Among 9 crystals of space group Pbcn, we look for a volume per atom of 11.3 Å³, allowing a tolerance of 0.2 Å³. The volume per atom is computed with PBEsol in the unnamed plane-wave code, one candidate at a time. The mean atomic mass of each candidate is already known and is listed below.

```
candidate  mean atomic mass (u)
In2O3                        56
ZnSe2O5                      38
NbAlO4                       31
MgH2                          9
Y2S3                         55
Y2O3                         45
SnO2                         50
TiO2                         27
ZnF2                         34
```

Among crystals of space group Pbcn, a higher mean atomic mass has mostly gone together with a larger volume per atom in earlier results, and the choice of candidates is guided by this.

The first candidate is In2O3, with a volume per atom of 12.3 Å³.

This is too high, so a crystal with a lower mean atomic mass comes next: SnO2, whose mean atomic mass is 50 u. It gives 11.9 Å³.

The last two results define a straight line that reaches the target at a mean atomic mass of about 41 u. The nearest candidate still available is ZnSe2O5, with 38 u, and its result is 13.3 Å³.

With ZnSe2O5, the value moves away from the target rather than toward it, showing that the mean atomic mass is not the only factor. The search goes on. With the result above the target, we continue with ZnF2, whose mean atomic mass is lower at 34 u. It gives 11.4 Å³.

The search thus ends with this crystal, which meets the target within the tolerance.